## An electron–phonon coupling constant target and a screen of crystals of space group Cmmm that contain molybdenum

Which of these 12 crystals of space group Cmmm that contain molybdenum has an electron–phonon coupling constant of 0.64, give or take 0.01? One candidate at a time, PBEsol calculations in the unnamed plane-wave code answer that. Here is the Fermi velocity for each candidate, taken from earlier calculations:

```
candidate  mean Fermi velocity (×10⁵ m/s)
WMo                                   7.8
NbMo                                  7.9
NbCo2Mo                               4.1
AgMo3                                 5.9
TiNbMo2                               4.0
CuRuMo2                               4.7
TiMo                                  4.6
TaCo2Mo                               4.0
TiMo3                                 4.5
NbMo3                                 7.2
TaMo                                  7.0
TaMo3                                 7.2
```

For crystals of space group Cmmm that contain molybdenum, earlier results suggest that a higher Fermi velocity usually comes with a smaller electron–phonon coupling constant, so the choice follows that trend.

I began with WMo and got an electron–phonon coupling constant of 0.34. To bring the value up, CuRuMo2 is next, as its Fermi velocity is lower (4.7 ×10⁵ m/s). The result is 0.54. With the last result too low, TiNbMo2 follows (Fermi velocity 4.0 ×10⁵ m/s, which is lower), and it gives 0.65. With that, the search is over, since this crystal meets the target within tolerance.